At which biaxial strain in the (001) plane does the strain normal to the plane of Pd (fcc) reach 3.4 %, within 0.4 %? We answer this with PET-OMAD-S calculations in UPET. Settings available for runs: -2, -1, +1 and +2 %. Intermediate values are not covered.

A first run at +2 % yields -3.4 %. A crystal that is stretched in a plane usually gets thinner across it. With the value so far too low, the search continues at +1 %, which yields -1.7 %. A straight line through the last two runs reaches the target at about -2.0 %. The nearest available setting is -2 %, which gives 3.6 %. This matches the target of 3.4 % within tolerance. The search stops after three runs.